Task: find the share of Cu replaced by Au at which the formation energy of Mn3Cu3Sn2 (Amm2) reaches 0.072 eV/atom, within 0.004 eV/atom. Calculations with MACE-MPA-0 in MACE. Runs are available only at 0, 33.3, 66.7 and 100 %.

First run at 66.7 % gives 0.056 eV/atom.

To see which way to go from a value that is too low, run at 100 %. It gives 0.044 eV/atom.

From a linear fit to the last two runs, target near 22 %. Closest setting 33.3 % gives 0.064 eV/atom.

A line through the last two results gives about 7 %. Nearest setting is 0 %, result 0.082 eV/atom.

No setting meets the tolerance. 0 % and 33.3 % are neighbouring settings and the target of 0.072 eV/atom lies between their results, but neither is close enough. Closest: 33.3 %, at 0.064 eV/atom. Linear interpolation between the two reaches the target at about 19 %.